The search covers 14 crystals that contain yttrium. Density is calculated successively with PBEsol in VASP until a value within 0.20 g/cm³ of 4.37 g/cm³ is found.

The following table lists the known mean atomic mass of each candidate.

```
candidate     structure  mean atomic mass (u)
Y4Cd3Hg           Im-3m                   112
Y2Co2S3O3         P-4m2                    44
YNbO4             P-4m2                    41
YScP2            P4/mmm                    49
YSc2InN4             Cm                    44
YNi           CsCl type                    74
YZnFeO4             R3m                    39
Y5AlP6            P-6m2                    55
YAl2CNO            R-3m                    31
Y2Fe2Ni6CuPt      P-6m2                    75
Y3Al4Ni           Im-3m                    54
Na3Y2InS6          C2/m                    46
Lu2YAlO6            R32                    56
YIr2Si2          P4/nmm                   106
```

Among crystals that contain yttrium, a higher mean atomic mass has mostly gone with a higher density in earlier results, and the search uses this.

The first candidate is YScP2. Its density is 4.03 g/cm³. The value is too low. Y3Al4Ni, whose mean atomic mass is higher at 54 u, is calculated next and gives 4.38 g/cm³. This crystal fits the search, which ends after two runs.